For CdSe (wurtzite), the pressure is sought at which the density equals 5.37 g/cm³ to within 0.01 g/cm³. The runs were made in the unnamed code with PBE. The choice of setting is confined to 0, 0.3, 1.5 and 7.5 GPa, as runs cannot be performed anywhere else.

A first run was made at 0 GPa, giving 5.34 g/cm³. It is known that pressure raises the density. As the current value is too low, 1.5 GPa is chosen for the next run, and a value of 5.51 g/cm³ is obtained. A linear estimate from the last two runs places the target near 0.26 GPa. The closest available setting is 0.3 GPa, where 5.37 g/cm³ was obtained. The value is accepted, since it falls within the tolerance of the target. The search ends after three runs.